# Searching titanium vacancies for a target defect formation energy

Which of 9 titanium vacancies has a defect formation energy of 13.972 eV, within 0.500 eV? We calculate the defect formation energy for one candidate at a time, using PBE in the unnamed plane-wave code. For each candidate, the outward shift of the neighbours is already known from earlier calculations. The table shows these values.

```
candidate      crystal structure                                                                               defect  mean outward shift of neighbours (Å)
TiSe                        Pnma                                                         Ti vacancy, cell of 31 atoms                                   0.0
Hf2TiNb3N6                  P3m1                                                         Ti vacancy, cell of 47 atoms                                   0.1
Ti2SiGe                     Pmmm  Ti vacancy (site 1 of 2), −1.2% biaxial strain in the (100) plane, cell of 31 atoms                                   0.0
Ti3GeO8                     P2/m                                           Ti vacancy (site 1 of 2), cell of 47 atoms                                   0.1
TiAlWC                       R3m                                                         Ti vacancy, cell of 27 atoms                                   0.0
TiO2                        Pnnm                Ti vacancy, +1.5% biaxial strain in the (100) plane, cell of 47 atoms                                   0.2
NaSr2LaTi4O12              P-42m                                                         Ti vacancy, cell of 39 atoms                                   0.1
Ti4NiPt3Si8                   Pm                                 Ti vacancy (next to 2 Pt and 6 Si), cell of 31 atoms                                  -0.2
ZrHfTi2O8                    I-4                                           Ti vacancy (site 2 of 2), cell of 23 atoms                                   0.2
```

Among titanium vacancies, a larger outward shift of the neighbours mostly goes with a higher defect formation energy. This is known from earlier results. It guided my choice.

1. Our first candidate is the Ti vacancy in TiSe, with a calculated defect formation energy of 1.053 eV.
2. That value is too low. We move to a larger outward shift of the neighbours and take the Ti vacancy in TiO2, whose outward shift of the neighbours is 0.2 Å. The result is 14.140 eV.

This result is within the tolerance, so the search is over. This is the crystal we wanted.